The volume per atom of NiCu2Ag3Sn2 (Pmm2) was to be brought to 16.620 Å³, within 0.007 Å³, by choosing the biaxial strain in the (001) plane. Each run used MACE-MPA-0 in MACE 0.3.16. Runs were possible only at -2.25, -1.5, -0.75 and 0 %.

A first calculation at 0 % returned 16.758 Å³.

The value so far was too high. Since stretching a crystal usually gives it more volume, the next run used -1.5 %, which gave 16.647 Å³.

The result moved toward the target but fell short. A run further on, at -2.25 %, gave 16.616 Å³.

This was within the tolerance, and the search for 16.620 Å³ ended after three runs.

Between the runs, 16.620 Å³ itself corresponded to about -2.153 %, by interpolation.